Reaching a chosen band gap in WTeSe (single layer) by adjusting the biaxial strain in its plane

We determine the biaxial strain in its plane at which the band gap of WTeSe (single layer) reaches 1.021 eV within 0.010 eV, using PBEsol calculations in ABINIT 10.8.3. The accessible settings are limited to -2.4, -1.2, 0, +1.2 and +2.4 %.

We start at 0 % and obtain 1.226 eV. The value exceeds the target. Since a single run gives no direction, we try -2.4 % next, obtaining 1.270 eV. Reversing direction, we run at +1.2 % and obtain 1.137 eV. Since the previous step did not go far enough, +2.4 % is tried and returns 1.026 eV. This lies within the tolerance of the target, so the search ends after four runs.